**Effective hole mass across crystals that contain lithium: a screening study**

Using SCAN in VASP, candidates from 8 crystals that contain lithium are calculated one after another to find an effective hole mass of 1.5 mₑ, within 0.1 mₑ. Relaxation of the crystal structures had been done beforehand with r2SCAN.

Earlier calculations give the band gap of each candidate, as listed below.

```
candidate       structure  band gap (eV)
BaLi2Ta2O7         I4/mmm           2.61
LiInSe2            I4/mcm           1.76
LiInSe2             I-42d           2.05
LiInS2              I-42d           2.67
NaLiTaNbO6             R3           3.74
CsLiMoS4            F-43m           1.79
Li2PtCl6            Fm-3m           1.95
NaLi2Lu3Rh3Sb3       Imm2           0.34
```

Among crystals that contain lithium, a larger band gap has mostly gone with a larger effective hole mass in earlier results. The choice of candidates follows this trend. Starting with NaLiTaNbO6, the calculation gives 2.8 mₑ. With the result too high, BaLi2Ta2O7 is chosen for its smaller band gap of 2.61 eV. It yields 1.5 mₑ. That value lies close enough to 1.5 mₑ, and this crystal ends the search after two runs.